Using PET-OMat-S in UPET 0.3.1, we search for the biaxial strain in the (100) plane at which the mean nearest-neighbour distance of Ga2SbAs (P-4m2) lies within 0.0020 Å of 2.5529 Å. Only the settings -1.6, -0.8, 0, +0.8 and +1.6 % are open to calculation, so the search proceeds over this list alone.

Starting at 0 %, we find 2.5655 Å. So far the value is too high. Since stretching a crystal usually moves its atoms apart, the next setting should lie on the side that corrects this, and we therefore try -1.6 %, which gives 2.5417 Å.

A straight line through the last two runs reaches the target at about -0.85 %. The nearest available setting is -0.8 %, and it gives 2.5534 Å. The result lies within the tolerance, and the search for 2.5529 Å is complete after three runs.

For reference, every run from this exercise is collected in the following table in the order it was carried out.

```
strain (%)  mean nearest-neighbour distance (Å)
0                                        2.5655
-1.6                                     2.5417
-0.8                                     2.5534
```